This search looks for the biaxial strain in the (001) plane that brings the volume per atom of InCoCuSb (Pmn2_1) to 17.886 Å³ within 0.030 Å³. All runs use PBE in the unnamed plane-wave code. For now, the runs are limited to the settings -1.2, 0, +1.2 and +2.4 %.

Starting at +2.4 %, the calculation gives 18.576 Å³. The value so far is too high. Because stretching a crystal usually gives it more volume, the next run uses +1.2 %, which gives 18.352 Å³.

Next, -1.2 % is chosen as the setting nearest to -1.3 %, where a straight line through the last two runs meets the target. It gives 17.890 Å³. The search is complete after three runs, since the value meets the tolerance.